This part of the work searches over strain along [1-100] under uniaxial stress for GaFeO3 (R-3) until its volume per atom matches 9.886 Å³ to within 0.007 Å³, using PBEsol calculations in VASP 6.6.1. Only -4.5, -3, -1.5 and 0 % are open to us as settings for the runs.

First up is the run at -1.5 %, which gives 9.844 Å³. So far the result is too low. Since stretching a crystal usually gives it more volume, we moved to 0 % next, and that gave 9.890 Å³. With that inside the tolerance, we can stop. The search used two runs altogether. For exactly 9.886 Å³, interpolation between the runs gives a setting of about -0.13 %.